Selecting from crystals of three elements by mean nearest-neighbour distance

Among 12 crystals of three elements, the aim is to find a crystal with a mean nearest-neighbour distance of 2.69 Å, within 0.03 Å. Each candidate is calculated in turn, using SevenNet-l3i5 in SevenNet. The following table lists the known mean atomic mass of each candidate.

```json
[
  {"candidate": "TiMnCo2", "structure": "Heusler", "mean atomic mass (u)": 55},
  {"candidate": "GaCu6Sn", "structure": "Pmm2", "mean atomic mass (u)": 71},
  {"candidate": "ZrSi7C8", "structure": "P3m1", "mean atomic mass (u)": 24},
  {"candidate": "Nb6P5C", "structure": "P2/m", "mean atomic mass (u)": 60},
  {"candidate": "AlB2As3", "structure": "Imm2", "mean atomic mass (u)": 46},
  {"candidate": "LuVMo2", "structure": "P2/m", "mean atomic mass (u)": 104},
  {"candidate": "Ti2AlRu", "structure": "P4/mmm", "mean atomic mass (u)": 56},
  {"candidate": "Fe4O3F5", "structure": "Amm2", "mean atomic mass (u)": 31},
  {"candidate": "Al2CuIr", "structure": "Cmme", "mean atomic mass (u)": 77},
  {"candidate": "Zn4SeO3", "structure": "Amm2", "mean atomic mass (u)": 49},
  {"candidate": "Al3Co2Cu3", "structure": "P-6m2", "mean atomic mass (u)": 49},
  {"candidate": "Ag2SiO3", "structure": "Cmcm", "mean atomic mass (u)": 49}
]
```

Earlier results for crystals of three elements indicate that a higher mean atomic mass mostly goes with a larger mean nearest-neighbour distance, and the workflow uses this to choose among the candidates.

Beginning with Nb6P5C, the workflow obtains a mean nearest-neighbour distance of 2.37 Å. The result falls short of the target, so the search moves to Al2CuIr, whose mean atomic mass of 77 u is higher. It gives 2.57 Å. This is too low, so the next candidate should have a higher mean atomic mass. The choice is LuVMo2, whose mean atomic mass is 104 u, and it gives 2.68 Å. This crystal satisfies the target within the tolerance, which ends the search after three runs.